## Adjusting the biaxial strain in the (001) plane to set the mean nearest-neighbour distance of NaIn (Fd-3m)

Calculations with PBE in GPAW were made to find at which biaxial strain in the (001) plane the mean nearest-neighbour distance of NaIn (Fd-3m) would come to 3.227 Å, with a tolerance of 0.001 Å. No settings other than -1.2, 0, +1.2 and +2.4 % could be used for the runs.

At 0 %, the first calculation yielded 3.219 Å. Because stretching a crystal usually moves its atoms apart, and the value up to this point was too low, +2.4 % was taken as the next setting. It yielded 3.238 Å. A linear estimate from the last two runs placed the target near +1.0 %. The run was made at the nearest available setting, +1.2 %, and gave 3.227 Å. This result met the target of 3.227 Å within the tolerance, which ended the search after three runs.

The runs described above are listed in the table below in the order in which they were carried out.

| strain (%) | mean nearest-neighbour distance (Å) |
|---|---|
| 0 | 3.219 |
| 2.4 | 3.238 |
| 1.2 | 3.227 |